# Finding the right thickness of a film with (11-20) faces for a chosen minimum direct gap in InCuO2 (R-3m)

The task is to find the thickness of a film with (11-20) faces at which InCuO2 (R-3m) has a minimum direct gap of 0.158 eV, within 0.004 eV, using PBEsol calculations in CP2K. The search is confined to 5, 6.6, 8.3 and 9.9 Å, as these are the only settings at which runs can be made.

Starting at 6.6 Å, the calculation gives 0.256 eV.

That is too high, and one run does not show which way to go, so a second run is made at 5 Å. It gives 0.355 eV.

The last step went the wrong way, so the next run is on the other side, at 8.3 Å. It gives 0.165 eV.

The direction was right but the distance was not, so 9.9 Å comes next, with a result of 0.156 eV.

Close enough: the search is complete.